We want the strain along [100] under uniaxial stress that brings the volume per atom of ZrO2 (P2_1/c) to 11.76 Å³, allowing 0.01 Å³ either way. Calculations with PBEsol in the unnamed plane-wave code settle this. We can only run the calculation at -2.4, -1.2, 0, +1.2 and +2.4 %.

To begin with, we calculate at 0 % and get 11.63 Å³. So far the result is too low. We know that stretching a crystal usually gives it more volume, and that points the search toward +1.2 %. The run with +1.2 % gave 11.70 Å³.

Following a straight line through the last two runs, the target falls at about +2.2 %. So the next run is at +2.4 %, the nearest available setting, giving 11.76 Å³. That is inside the tolerance for a target of 11.76 Å³, so we stop after three runs.